# Which biaxial strain in the (100) plane brings the in-plane stress of Y2GaInN4 (P-42m) to a set value?

The task is to find the biaxial strain in the (100) plane at which Y2GaInN4 (P-42m) has an in-plane stress of −0.9 GPa, within 0.2 GPa. Calculations with PBE in Quantum ESPRESSO provide the answer. You can run the calculation only at -1.5, -0.75, +0.75 and +1.5 %.

The first run, at +1.5 %, gives 1.4 GPa.

So far the result is too high. We know that more stretching needs more tensile stress. This tells us which side to search, and the next run uses −0.75 %, which gives −0.8 GPa. The run at −0.75 % gives −0.8 GPa, close enough to −0.9 GPa. You stop here after two runs.